Setting the maximum zone-centre phonon frequency without LO shift of ZrTiN2 (P-6m2) by biaxial strain in the (0001) plane

Target: a maximum zone-centre phonon frequency without LO shift of 670 cm⁻¹ for ZrTiN2 (P-6m2), tolerance 2 cm⁻¹. Variable: biaxial strain in the (0001) plane. Calculations: PET-MAD-S 1.6 in UPET. The accessible settings are limited to -1.5, -0.75, 0, +0.75 and +1.5 %.

At 0 %, the first result is 676 cm⁻¹.

The result is above the target. A second run at +0.75 % is needed to see which way to go, and it gives 669 cm⁻¹. The result meets the target of 670 cm⁻¹ within tolerance. The search ends after two runs.